Question: at which biaxial strain in its plane does the minimum direct gap of WMo3O12 (single layer) reach 2.56 eV, within 0.03 eV? Answered with PBE calculations in CP2K. The available settings are -2, -1, 0, +1 and +2 %, and no runs can be made at other values.

Initial setting -2 % gives 2.13 eV.

The first run used a setting at one end of the available range, and its value came out too low. Only settings on one side remain, so the next run uses 0 %. It gives 2.30 eV.

From a linear estimate, the target lies at about +3.1 %. Running the nearest setting, +2 %: 2.68 eV.

The last two points put the target near +1.4 % on a straight line. Run at +1 %, the nearest available, gives 2.57 eV.

That is near enough to 2.56 eV, so the search ends after four runs.